# Which of the crystals that contain yttrium has the wanted band gap

Goal: among 10 crystals that contain yttrium, find one whose band gap is 2.287 eV within 0.100 eV. Calculations use WC in ABINIT, one crystal at a time. The relaxed structures come from PBE.

Known values of the mean atomic mass for the candidates:

```
candidate  structure  mean atomic mass (u)
YAl3In4N8         Cm                 46.32
YTaO4          P-4m2                 55.64
YCu        CsCl type                 76.23
Y2Al8Co       P4/mmm                 41.15
YNbO4           P2/c                 40.97
Y2TaNbO8          P2                 48.30
Y2CuAu       Heusler                109.58
YTaNbAlO8         P2                 43.14
Na2YAuCl6      Fm-3m                 54.46
YAu        CsCl type                142.94
```

In crystals that contain yttrium, a smaller band gap mostly goes with a higher mean atomic mass, according to earlier results. This guides the search.

The search begins with Y2TaNbO8. The result is 3.539 eV.

Above target. YTaO4 has a higher mean atomic mass, 55.64 u, and gives 2.345 eV.

That is the crystal we were after. The search ends.